Suppose we need the volume per atom of Co2PI (P-6m2) to be 15.67 Å³, within 0.10 Å³. Calculations with PBE in VASP tell us which pressure achieves this. Calculations are available only at the following settings: 0, 5, 10 and 15 GPa.

Starting at 0 GPa, the result is 15.97 Å³.

With the result too high, we can rely on a simple physical fact: pressure lowers the volume per atom. The setting that this suggests next is 5 GPa, and it gives 15.28 Å³. Neither 0 GPa nor 5 GPa gives a result within the tolerance, although the target of 15.67 Å³ lies between their results. Since they are neighbouring settings, there is nothing left to try. We report 0 GPa as the closest, with 15.97 Å³, and note that a straight line between the two results reaches the target near 2.2 GPa.